The task was to find, among 12 point defects in crystals that contain germanium, one whose substitution energy was 0.29 eV within 0.03 eV. Candidates were calculated one at a time with PET-OMAD-S in UPET 0.3.1. Values of change in volume per atom for all candidates were already available from earlier calculations:

| candidate | crystal structure | defect | change in volume (%) |
|---|---|---|---|
| TaWSi2Ge2 | Amm2 | Ga-doped, cell of 36 atoms | 0.0 |
| PdPtSiGe | P2_1/m | Ga-doped, cell of 32 atoms | −0.2 |
| Si5Ge6Sn | Pmm2 | Sb-doped, cell of 24 atoms | 2.2 |
| Si3GeC2 | Pmm2 | B-doped, cell of 24 atoms | −3.3 |
| SiGe3 | P2/m | As-doped, cell of 32 atoms | 0.3 |
| YAl2Ge2 | P-3m1 | Sb-doped, cell of 30 atoms | 2.0 |
| Si5Ge3 | Pmm2 | Sb-doped, cell of 32 atoms | 1.6 |
| Ti4Si5Ge3 | C2 | Al-doped, cell of 36 atoms | 0.1 |
| WSiGe | Pmmn | As-doped, cell of 24 atoms | 0.1 |
| SiGe5C2 | P3m1 | As-doped, cell of 32 atoms | 0.4 |
| ZnCu2GeS4 | I-4 | Ga-doped, cell of 32 atoms | 0.4 |
| Hf2GeSnO8 | Immm | Sc-doped, cell of 36 atoms | 0.1 |

Earlier results for point defects in crystals that contain germanium showed that those with a larger change in volume per atom mostly had a higher substitution energy, and this guided the choice.

The substitution energy of Ga-doped PdPtSiGe, the first candidate, was −0.43 eV. To bring the value up, we picked Sb-doped YAl2Ge2, with a larger change in volume per atom of 2.0 %, and obtained 0.66 eV. Following a straight line through the last two points to a change in volume per atom of about 1.3 %, we chose Sb-doped Si5Ge3 (1.6 %). The result was 0.83 eV. Against the rule, the result for Sb-doped Si5Ge3 was further from the target. Factors other than the change in volume per atom played a part, and the search went on. To bring the value down, we picked As-doped SiGe3, with a smaller change in volume per atom of 0.3 %, and obtained 0.31 eV. This was the crystal being looked for, and the search ended there.